This section looks for one among 11 crystals that contain cadmium with a band gap of 2.99 eV, within 0.04 eV. Candidates are calculated one at a time with WC in FLEUR. Before these calculations, the structures were relaxed with PBEsol. The table below lists the mean atomic mass of each candidate. These values are already known.

| candidate | structure | mean atomic mass (u) |
|---|---|---|
| CdGeP2 | I-42d | 62 |
| CdSn2Pb3TeSe5 | Cmmm | 124 |
| ZnCd3Se3S | Amm2 | 84 |
| KCdF3 | cubic perovskite | 42 |
| MgCdHgSe3 | P3m1 | 96 |
| Cd3SnTe4 | Pm-3m | 121 |
| Cd4TeSe3 | R-3m | 102 |
| CdPbTe2 | P4/mmm | 144 |
| Li2ZnCdP2 | R3m | 42 |
| KCdBi | P4/nmm | 120 |
| ZnCdGeO4 | Imma | 45 |

For crystals that contain cadmium, a higher mean atomic mass mostly goes with a smaller band gap. The search uses this as a guide.

1. The first candidate is ZnCd3Se3S. Its band gap comes out as 0.44 eV.
2. This falls short of the target. The next crystal, KCdF3, has a lower mean atomic mass of 42 u. Its result is 2.99 eV.

This meets the target of 2.99 eV: KCdF3 gives 2.99 eV. The search needed two runs.